## Finding the strain along [0001] under uniaxial stress that gives PbTe (NiAs type) the wanted transverse strain

We want to find the strain along [0001] under uniaxial stress at which PbTe (NiAs type) has a transverse strain of -0.9 %, within 0.1 %. The runs are done with PBEsol in VASP 6.6.1. Keep in mind that calculations are available only at -2, -1, +1 and +2 %, so the answer has to be one of these settings.

Starting at -1 %, we find 0.4 %.

So far the result is too high. Recall that a crystal that is stretched in one direction usually shrinks across it. Following that, we try +2 % next and obtain -0.9 %. That is close enough to the target of -0.9 %, and the search ends after two runs.